This brief records a search for the strain along [11-20] under uniaxial stress that brings the transverse strain of NbSiC2 (P3m1) to -0.514 %, to within 0.050 %, using PBEsol as implemented in Quantum ESPRESSO. Only the settings -2, -1, +1 and +2 % are accessible to the calculations.

The first run, at -1 %, gives 0.245 %.

At this stage the result is too high. It is known that a crystal that is stretched in one direction usually shrinks across it. The search therefore moves to +2 %, where the value is -0.505 %. The value is sufficiently close to the target of -0.514 %, and the search is complete after two runs.